Using RPBE in SIESTA 5.4.2, we look for the pressure at which SiC (P6_3mc) has a lattice parameter a of 3.0897 Å, give or take 0.0020 Å. Runs are limited to 0, 2, 4 and 6 GPa, and no other setting can be chosen.

The search begins with a run at 0 GPa, which gives 3.1141 Å.

The current value is too high. Since pressure usually shortens the lattice parameters, the next setting has to lie on the side that corrects this, which is 2 GPa. It gives 3.1044 Å.

The last step went the right way but not far enough, so the next run is at 4 GPa, further on. It gives 3.0949 Å.

Fitting a straight line to the last two runs places the target at about 5.1 GPa. We take 6 GPa, the nearest available setting, which yields 3.0855 Å.

No available setting meets the tolerance. The neighbouring settings 4 GPa and 6 GPa bracket the target of 3.0897 Å, yet both miss it. Of these, 6 GPa comes closest with 3.0855 Å. Interpolating linearly between their results puts the target at about 5.1 GPa.